Setting the biaxial strain in the (001) plane so that Hf2SiGeTe2 (P-4m2) has the required mean nearest-neighbour distance

Task: determine the biaxial strain in the (001) plane for which the mean nearest-neighbour distance of Hf2SiGeTe2 (P-4m2) equals 2.7814 Å to within 0.0020 Å, using PBEsol calculations in the unnamed code. We may carry out runs at 0, +1, +2 and +3 % and at no intermediate or additional settings.

A first calculation at 0 % yields 2.7681 Å. The value so far is too low. Since stretching a crystal usually moves its atoms apart, the next setting to try is +1 %, which gives 2.7810 Å. That lies within the tolerance, and the search is complete after two runs.